Searching films that contain zinc for a given surface energy

Let's find a crystal among 16 films that contain zinc whose surface energy is 0.44 J/m², within 0.05 J/m². We run Quantum ESPRESSO 7.5 with PBE on one candidate at a time. The table below lists the mean nearest-neighbour distance for each candidate, taken from earlier calculations.

| candidate | crystal structure | film | mean nearest-neighbour distance (Å) |
|---|---|---|---|
| ZnGeN2(010) | Pna2_1 | 13.0 Å | 1.89 |
| MgZnSeS(11-20) | P3m1 | 10.1 Å | 2.38 |
| MnZnTe2(10-10) | P-3m1 | 14.2 Å | 2.81 |
| ZnCdTe2(11-20) | P3m1 | 9.0 Å | 2.69 |
| MgZnO2(110) | P4/mmm | 6.4 Å | 2.13 |
| ZnCdO2(010) | Cm | 8.6 Å | 2.01 |
| Zn2CdHgS4(11-20) | P3m1 | 10.0 Å | 2.39 |
| Zn3Cu(0001) | P6_3/mmc | 8.6 Å | 2.66 |
| Zn5Se3S2(100) | I-4m2 | 4.0 Å | 2.33 |
| ZnBeO2(11-20) | P3m1 | 4.5 Å | 1.67 |
| Mg3ZnO4(11-20) | R-3m | 7.6 Å | 2.05 |
| MgZnCdTe3(11-20) | P3m1 | 9.1 Å | 2.71 |
| ZnO(10-10) | wurtzite | 14.2 Å | 1.95 |
| Zn3Te2S(010) | Cm | 12.6 Å | 2.46 |
| MgZn4S5(11-20) | R3m | 5.8 Å | 2.31 |
| ZnCd2Se2S(010) | Cm | 6.3 Å | 2.44 |

Earlier results for films that contain zinc show that those with a larger mean nearest-neighbour distance mostly have a lower surface energy, and we use this to guide the choice. The first candidate is ZnCdTe2(11-20), which gives 0.15 J/m². With the value below the target, Zn3Te2S(010) is tried next for its smaller mean nearest-neighbour distance of 2.46 Å. The result is 0.23 J/m². From the last two results, a straight line says we need a mean nearest-neighbour distance of roughly 1.86 Å. Among the remaining crystals, ZnGeN2(010) is nearest with 1.89 Å. Its result is 1.55 J/m². A straight line through the last two results puts the target at a mean nearest-neighbour distance of about 2.37 Å. Of the crystals left, MgZnSeS(11-20) comes closest with 2.38 Å, and it gives 0.41 J/m². That settles it: this is the crystal we were looking for, found after four runs.